### Biaxial strain in the (0001) plane as a handle on the band gap of GaCuO2 (P6_3/mmc)

The goal is a band gap of 0.79 eV, within 0.01 eV, for GaCuO2 (P6_3/mmc). The setting to adjust is the biaxial strain in the (0001) plane, and each run uses PBE in VASP. The settings that can be run are -1, 0, +1 and +2 %, and nothing in between.

The search begins at 0 %, which gives 0.76 eV. At this point the result is too low, but one run cannot show the direction. A second run at −1 % yields 0.81 eV. In the end, neither −1 % nor 0 % gives a result within the tolerance, although 0.79 eV lies between their results and the two settings are neighbours. The closer one is −1 %, at 0.81 eV. A straight line through both results hits the target near −0.6 %.